The task is to find, among 15 crystals that contain sodium, one whose formation energy is −2.38 eV/atom within 0.10 eV/atom. The formation energy comes from r2SCAN calculations in VASP, run for one candidate at a time. Earlier calculations give the mean nearest-neighbour distance for every candidate, listed below.

| candidate | mean nearest-neighbour distance (Å) |
|---|---|
| NaLaSn2O6 (Imm2) | 2.1195 |
| Na3SrYSe4 (P-43m) | 2.8369 |
| NaBiO3 (R-3) | 2.1489 |
| Na2TaO3 (C2/m) | 2.1027 |
| Na3ScI4F2 (I4/mmm) | 2.5801 |
| Na2CaSiO4 (I-42m) | 1.8882 |
| NaHg (Cmcm) | 3.0782 |
| NaCaBO3 (C2/c) | 1.7282 |
| Na2Sn5Bi (I4/mmm) | 3.3437 |
| NaBiTeSe (P3m1) | 2.8777 |
| Na2LiScCl6 (Fm-3m) | 2.6713 |
| NaNbSnBiO6 (F-43m) | 2.1848 |
| NaInO (P4_222) | 2.1868 |
| Na2S (antifluorite) | 2.8097 |
| NaYO2 (P6_3/mmc) | 2.1663 |

The choice follows a trend seen in earlier results for crystals that contain sodium: those with a larger mean nearest-neighbour distance mostly have a higher formation energy as well.

The first candidate is Na2CaSiO4, with a formation energy of −2.67 eV/atom.

That is too low, so the next pick has a larger mean nearest-neighbour distance: Na2TaO3, with 2.1027 Å. It gives −2.42 eV/atom.

The calculation for Na2TaO3 gives −2.42 eV/atom, which meets the target of −2.38 eV/atom after two runs.